The aim is to find the thickness of a hydrogen-capped film with (001) faces at which the band gap of Si (diamond) reaches 1.547 eV, within 0.050 eV, using LDA calculations in SIESTA. Runs are possible only at the following settings: 4.1, 6.8, 9.6 and 12.3 Å.

At 9.6 Å, the first result is 1.170 eV. As the value is below the target and the direction is not yet known, a run at 12.3 Å follows. The result is 0.978 eV. The last change moved away from the target, and 6.8 Å, on the opposite side, gives 1.533 eV. Here the result falls within the tolerance around the target 1.547 eV, and the search ends.

Below, the runs described in this report are given in the order in which they were performed.

```
thickness (Å)  band gap (eV)
9.6                    1.170
12.3                   0.978
6.8                    1.533
```